Which share of Li replaced by Na brings the band gap of Li3BrCl2 (Immm) to 4.426 eV within 0.030 eV? WC runs in Quantum ESPRESSO decide it. Structures were relaxed beforehand with PBEsol. Only 0, 16.7, 50, 83.3 and 100 % are available as settings.

Beginning at 50 %: 4.791 eV. Too high, and the direction is not yet known, so a second run at 16.7 %: 5.120 eV.

By a linear estimate the target lies at about 87 %. Next run at 83.3 %, the nearest setting: 4.514 eV. The last two points, joined by a straight line, give about 93 %. Closest available is 100 %, giving 4.439 eV. The target of 4.426 eV is met within tolerance, so the search stops here.